# Finding the biaxial strain in the (001) plane at which Fe7NiPt8 (Cmmm) reaches a given mean nearest-neighbour distance

Aim: find the biaxial strain in the (001) plane at which Fe7NiPt8 (Cmmm) has a mean nearest-neighbour distance of 2.571 Å (tolerance 0.002 Å). Method: EAM, run in LAMMPS. Calculations are limited to the settings -3, -2, -1 and 0 %.

Run 1, at 0 %, gives 2.610 Å. −2 % next, because the value is too high and stretching a crystal usually moves its atoms apart. Result: 2.588 Å. Drawing a straight line through the last two points puts the target near −3.5 %. The closest setting on offer is −3 %. Result: 2.571 Å. Inside the tolerance, so search finished. Total: three runs.